Search over biaxial strain in the (0001) plane for a given in-plane stress in Ga2In2Se3S (P3m1)

At which biaxial strain in the (0001) plane does the in-plane stress of Ga2In2Se3S (P3m1) reach 1.958 GPa, within 0.200 GPa? This is answered with MACE-MPA-0+D3(BJ) calculations in MACE. Calculations can be carried out only at the following settings: -2, -1, +1 and +2 %.

The first run, at -2 %, gives -2.109 GPa. Physically, more stretching needs more tensile stress. The value so far being too low, the next run uses -1 % and produces -1.023 GPa. From a linear estimate through the last two runs, the target lies near +1.7 %. The run at +2 %, the closest available, gives 1.878 GPa. The search is complete, since this value is within the tolerance.